At which pressure does the lattice parameter a of Al3As2P (Imm2) come to 3.929 Å, within 0.009 Å? To answer this, PBE calculations are run in GPAW 26.7.0 at several settings. No run can be made at settings other than 0, 1.5, 3 and 6 GPa.

The search starts at 0 GPa, where the result is 4.004 Å. A result that is too high can be corrected with a known relation, namely that pressure usually shortens the lattice parameters. Following it, the search continues at 3 GPa, which gives 3.954 Å. The last step helped without going far enough, so the search goes on to 6 GPa. There the result is 3.911 Å. Since 3 GPa and 6 GPa are neighbours among the available settings and their results bracket 3.929 Å without either being within the tolerance, no setting satisfies the search. The best available is 6 GPa, at 3.911 Å. Linear interpolation gives about 4.7 GPa for the target.